For 13 crystals of space group P6_3mc, the density is calculated successively with PET-MAD-S 1.6 in UPET until one is found with a value of 3.21 g/cm³, within 0.20 g/cm³. The candidates and their known values of the mean atomic mass are presented in the following table.

| candidate | mean atomic mass (u) |
|---|---|
| AuCSN | 63.76 |
| MgHgSe2 | 95.71 |
| CdZnS2 | 60.48 |
| Mg3ZnTe4 | 81.09 |
| CaGa2GeTe | 75.95 |
| ScGaAu | 103.88 |
| HfSiO4 | 45.10 |
| Ru7B3 | 73.99 |
| TiSi2C3 | 23.34 |
| MgZnSe2 | 61.91 |
| ZrTiC2 | 40.78 |
| HfNbAlC | 77.60 |
| TaVC2 | 63.98 |

Among crystals of space group P6_3mc, previous calculations indicate that a higher mean atomic mass generally accompanies a higher density. The search is directed accordingly.

The search begins with AuCSN, for which the calculation gives 4.94 g/cm³. The value lies above the target. The next candidate is therefore HfSiO4, with a lower mean atomic mass of 45.10 u, and its calculation yields 3.27 g/cm³. With this value the search is complete, as this crystal meets the requirement.